This memo tracks a search on Nb2AsP (Cm). The strain along [001] under uniaxial stress is varied until the transverse strain is −0.7 % within 0.1 %. All runs use PET-OMat-S in UPET. The calculations cover -2, -1, +1 and +2 %. No other settings are available.

At +1 %, the first calculation gives −0.3 %. It is known that a crystal that is stretched in one direction usually shrinks across it. The value is too high, so +2 % is the next setting. It gives −0.7 %. The result is close enough to −0.7 %. The search ends here, after two runs.